At which pressure does the density of W2Te2SeS (P3m1) come to 9.49 g/cm³, to within 0.02 g/cm³? Calculations with r2SCAN+rVV10 in VASP are used to answer this. Calculations are available only at the following settings: 0, 0.5, 1 and 2 GPa.

The initial setting is 0 GPa, and the corresponding result is 9.12 g/cm³. So far the result is too low. It is known that pressure raises the density. The search therefore moves to 0.5 GPa, which yields 9.22 g/cm³. A straight line through the last two runs reaches the target at about 1.85 GPa. The nearest available setting is 2 GPa, which gives 9.49 g/cm³. This lies within the tolerance around the target of 9.49 g/cm³, and the search ends after three runs.